Which of the 10 films that contain zinc has an electron affinity of 3.50 eV, to within 0.04 eV? The electron affinity is calculated for one candidate at a time with PBE in SIESTA.

Values of band gap from earlier calculations are available for all candidates:

| candidate | crystal structure | film | band gap (eV) |
|---|---|---|---|
| ZnSnSbP(110) | – | 9 Å, P at the surface | 0.28 |
| MgZn3CdHgO6(10-10) | – | 10 Å, Hg at the surface | 1.33 |
| SrZnCdP2(0001) | – | 15 Å, Zn at the surface | 0.56 |
| MgZn2O3(001) | Immm | 13.5 Å | 0.78 |
| MgZnO2(100) | Ama2 | 14.8 Å | 1.86 |
| ZnCdO2(010) | Pmc2_1 | 18.2 Å | 0.46 |
| MgZn3CdGeO6(10-10) | – | 10 Å, Ge at the surface | 1.45 |
| ZnS(10-10) | wurtzite | 10.0 Å | 2.56 |
| MgZnCd2Te4(010) | Cm | 11.5 Å | 1.73 |
| MgZn2CdS4(11-20) | P3m1 | 6.0 Å | 2.73 |

Among films that contain zinc, a larger band gap has mostly gone with a smaller electron affinity in earlier results. The search uses this to decide which candidate to try.

1. The calculation for ZnSnSbP(110), the first candidate, yields an electron affinity of 4.46 eV.
2. As the value exceeds the target, a crystal with a larger band gap is chosen next. This is MgZnO2(100), at 1.86 eV, and the result is 3.56 eV.
3. Too high. The next choice is ZnS(10-10), whose band gap of 2.56 eV is larger, and it yields 3.52 eV.

With this result inside the tolerance, the crystal sought has been found.